### Solution: choosing one of the crystals of three elements by its volume per atom

I search 9 crystals of three elements for a volume per atom of 25.876 Å³, allowing 0.800 Å³. One candidate at a time, I compute the volume per atom with PET-OMAD-S in UPET. Known in advance is the mean atomic mass of each candidate, as follows.

\begin{tabular}{lr}
\hline
candidate & mean atomic mass (u) \\
\hline
Mg3Cu3Bi4 (P-43m) & 109.95 \\
Mg4InSb (R-3m) & 55.63 \\
ZnWSe4 (Cc) & 94.18 \\
Ba2AsCl (R-3m) & 96.26 \\
Ba2HfTe4 (I4/mmm) & 137.65 \\
BaMoO4 (I4\_1/a) & 49.55 \\
Al2Ga3P5 (R3m) & 41.80 \\
Nb2SbC (P6\_3/mmc) & 79.90 \\
HgCdTe2 (P6\_3mc) & 142.05 \\
\hline
\end{tabular}

I choose using a trend from earlier results for crystals of three elements: where the mean atomic mass is higher, the volume per atom is mostly larger as well. My first choice is Al2Ga3P5, which gives 20.255 Å³. The result is below the target. Next I try Mg4InSb, whose mean atomic mass is higher (55.63 u), and obtain 25.777 Å³. This is the crystal I was looking for, found after two runs.